At which strain along [001] under uniaxial stress does the band gap of ZrSiC2 (Cm) come to 0.606 eV, within 0.020 eV? Calculations with GLLB-SC in GPAW 26.7.0 answer this. The structures used here come from an earlier relaxation with PBE. Runs are available only at the following settings: -3, -2, -1 and 0 %.

The search starts at 0 %, which gives 0.831 eV.

Since the first value, taken at one end of the available settings, was too high, the remaining candidates all lie on a single side. Next comes -2 %, and it gives 0.616 eV.

This result is close enough to the target of 0.606 eV, and the search stops after two runs.